The target is a strain normal to the plane of -0.6 % for Ba2LuCu3O6 (P4/mmm), within 0.1 %. To find the biaxial strain in the (110) plane that gives it, runs with PBEsol in the unnamed plane-wave code were made. Runs are restricted to -2, -1, +1 and +2 %, and no intermediate settings can be computed.

At -2 %, the first run gives 1.2 %.

So far the value is too high. Since a crystal that is stretched in a plane usually gets thinner across it, the next setting lies on the side that corrects this, and -1 % gives 0.6 %.

From a linear estimate through the last two runs, the target lies at about +1.0 %. The closest setting, +1 %, gives -0.6 %.

This lies within the tolerance, and the search ends here.

In the table that follows, each run is given in the order in which it was performed.

```
strain (%)  normal strain (%)
-2                        1.2
-1                        0.6
1                        -0.6
```